Finding the biaxial strain in the (100) plane that gives ZrHfCl8 (P-1) a set minimum direct gap

SIESTA 5.4.2 calculations with optB88-vdW guide the search. The target is a minimum direct gap of 3.36 eV for ZrHfCl8 (P-1), within 0.01 eV. We vary the biaxial strain in the (100) plane. Before these calculations we relax all structures with PBE+D3(BJ). We can run the calculation only at -3.6, -2.4, -1.2 and 0 %.

The first run, at 0 %, gives 3.51 eV. The first run used a setting at one end of the range and gave a value that is too high. Only settings on one side remain. The next run therefore uses −1.2 %, which gives 3.46 eV. The last two runs give a linear estimate of about −3.6 %. We choose −3.6 %, the closest setting, and find 3.36 eV. The result is within the tolerance, so no further run is needed.

Here are all the runs in order.

```
strain (%),minimum direct gap (eV)
0,3.51
-1.2,3.46
-3.6,3.36
```